Strain along [100] under uniaxial stress required for a target mean nearest-neighbour distance in AlMo (Cmmm)

Search over strain along [100] under uniaxial stress for AlMo (Cmmm). Goal: mean nearest-neighbour distance 2.704 Å ± 0.001 Å. Each run uses PET-OMat-S in UPET. Runs are available only at 0, +1.5, +3 and +4.5 %.

First run, at 0 %: 2.699 Å.

The value is too low. Since stretching a crystal usually moves its atoms apart, the next setting is +3 %, which gives 2.710 Å.

The last two runs, joined by a straight line, put the target near +1.4 %. The run at +1.5 %, the closest setting available, gives 2.704 Å.

The result lies within tolerance. Total: three runs.